The task is to find the biaxial strain in the (001) plane at which CaS (rock salt) has a band gap of 4.105 eV, within 0.004 eV. The runs use G0W0@PBE in VASP 6.6.1. All structures come from an earlier relaxation with PBEsol, a different method. Only the following settings are available: 0, +0.8, +1.6 and +2.4 %.

A first calculation at 0 % yields 4.043 eV. Result of the first run: too low, at an extreme setting. That leaves the settings on one side only. Next: +0.8 %, which gives 4.075 eV. By a linear estimate from the last two runs, the target lies near +1.55 %. The closest setting available, +1.6 %, gives 4.102 eV. That result is close enough to the target of 4.105 eV, and the search stops after three runs.